## Searching crystals that contain nickel for a crystal with a target shear modulus

Goal: a shear modulus of 51.6 GPa (tolerance 0.8 GPa) among 9 crystals that contain nickel. Method: EAM in LAMMPS 22 Jul 2025, one candidate per run.

From earlier calculations I already have the volume per atom for every candidate, as shown in the following table.

```
candidate    structure  volume per atom (Å³)
CoNi2Pd           P2/m                12.141
CoNiPd2             Cm                13.141
CoNiCuPd          Pmm2                12.351
Co2NiCu2          Imm2                11.323
Al4NiCu2           R3m                14.677
Fe2CoNi5          Pmmm                11.123
Fe3CoNi4Pd4       Pmm2                12.630
FeCo2Ni         I4/mmm                11.193
Co2NiCuPt2        Pmm2                12.068
```

Earlier results for crystals that contain nickel link the two properties: a larger volume per atom mostly means a lower shear modulus. I pick the candidate accordingly.

I began with FeCo2Ni, whose shear modulus I calculated as 56.2 GPa. The result is above the target. Next came Co2NiCu2, with a larger volume per atom of 11.323 Å³, which gave 67.6 GPa. The result for Co2NiCu2 moved away from the target, against the rule of thumb, so volume per atom alone does not settle the matter. I continued the search. Since the value exceeds the target, I took CoNiPd2, whose volume per atom is larger at 13.141 Å³. The result was 51.7 GPa. With this result inside the tolerance, I have found the crystal, after three runs.